### Screening crystals of space group Cm for a wanted Debye temperature

Which of these 9 crystals of space group Cm has a Debye temperature of 302.89 K, to within 10.00 K? We work through them one at a time with SevenNet-0 in SevenNet. From earlier calculations we already know the volume per atom of every candidate. Here they are:

| candidate | volume per atom (Å³) |
|---|---|
| AlIn5P6 | 25.4 |
| MnFe2CoB2 | 8.9 |
| Hf2TaNi2Si3 | 14.8 |
| Hf3Nb3CrN7 | 11.2 |
| LaY5Al2O12 | 13.8 |
| MgGeO3 | 11.3 |
| Si2Sn3 | 29.2 |
| Ge11Sn | 24.8 |
| NbW2CN2 | 10.7 |

Earlier results for crystals of space group Cm show that those with a larger volume per atom mostly have a lower Debye temperature. We use this to guide the choice among the candidates.

We begin with Si2Sn3 and obtain 203.78 K. That is too low, so next we take a crystal with a smaller volume per atom: Ge11Sn, whose volume per atom is 24.8 Å³. It gives 161.01 K. With Ge11Sn we went further from the target instead of closer. The volume per atom clearly does not decide everything, but we continue. To bring the value up we choose a smaller volume per atom: Hf2TaNi2Si3 has 14.8 Å³ and gives 297.37 K. This is within the tolerance, so the search ends with this crystal after three runs.